Calculations with PBE+D3(BJ) in VASP are carried out at several values of the strain along [1-100] under uniaxial stress until the band gap of Ga2SeS (P-6m2) lies within 0.02 eV of 0.94 eV. The settings open to calculation are restricted to -2, -1, 0, +1 and +2 %.

The first calculation, at 0 %, yields 1.03 eV. Since the result is too high and its trend with the setting is not yet known, a further run follows at +2 %, with 0.85 eV.

From the last two runs, a linear estimate puts the target at about +1.0 %. At +1 %, the nearest setting to this, the result is 0.94 eV. This falls within the tolerance of the target, so the search ends.